Exercise: which of 8 crystals of space group P4/mmm that contain bismuth has a density of states near the Fermi level of 0.375 states/eV per atom, within 0.010 states/eV per atom? The density of states near the Fermi level is calculated one candidate at a time with r2SCAN in GPAW. The crystal structures were relaxed beforehand with PBEsol.

For all candidates, the mean atomic mass is available beforehand:

| candidate | mean atomic mass (u) |
|---|---|
| Sr2TiBiO6 | 52.81 |
| InTlBi2 | 184.29 |
| GaTlBi2 | 173.02 |
| RbBi | 147.22 |
| AgBi | 158.43 |
| NaBi | 115.98 |
| Cs2HgBiCl6 | 88.81 |
| LiBi | 107.96 |

For crystals of space group P4/mmm that contain bismuth, earlier results indicate that the density of states near the Fermi level is mostly higher where the mean atomic mass is higher. The choice of candidates follows this trend. For RbBi, the first candidate, the calculation gives 0.356 states/eV per atom. This is too low, so a crystal with a higher mean atomic mass is tried next: AgBi, whose mean atomic mass is 158.43 u. It gives 0.370 states/eV per atom. The result meets the target of 0.375 states/eV per atom, so this is the crystal that was looked for.